Finding a crystal with a given elastic constant C33 among crystals of space group P3m1

The task is to find, among 10 crystals of space group P3m1, a crystal whose elastic constant C33 is 353 GPa. A deviation of 20 GPa is allowed. The calculations use MACE-MPA-0 in MACE 0.3.16, one crystal after another. The table lists the mean nearest-neighbour distance for each candidate. These values come from earlier calculations.

| candidate | mean nearest-neighbour distance (Å) |
|---|---|
| Co3Cu2Pd | 2.518 |
| ZnHgSe2 | 2.550 |
| Ti3Nb3C2N4 | 2.151 |
| HfNbN | 2.213 |
| CrWMoN3 | 2.121 |
| Ga3SbP2 | 2.419 |
| GaIn3As2N2 | 2.291 |
| SiGe | 2.399 |
| AlBN2 | 1.639 |
| Co7Ag2Sn3 | 2.526 |

Among crystals of space group P3m1, a larger mean nearest-neighbour distance mostly goes with a lower elastic constant C33. This is known from earlier results, and it guides our choice.

Start with Co7Ag2Sn3. Its elastic constant C33 is 102 GPa.

We are too low. A crystal with a smaller mean nearest-neighbour distance should help. HfNbN has 2.213 Å and gives 346 GPa.

This crystal is the one we were looking for.